Finding the strain along [1-100] under uniaxial stress that gives TaW2MoN4 (P3m1) a wanted volume per atom

We want the volume per atom of TaW2MoN4 (P3m1) to be 10.394 Å³, within 0.008 Å³, and vary the strain along [1-100] under uniaxial stress to get there. The calculations use SevenNet-l3i5 in SevenNet. Only the following settings can be run: -3.6, -2.4, -1.2 and 0 %.

The first run, at 0 %, gives 10.549 Å³. So far the result is too high. From physics we know that stretching a crystal usually gives it more volume. Following that, the next run is at -2.4 %, which gives 10.447 Å³. The linear estimate from the last two runs is about -3.6 %. The nearest setting that can be used is -3.6 %. It gives 10.398 Å³. This is within the tolerance, so the search stops here.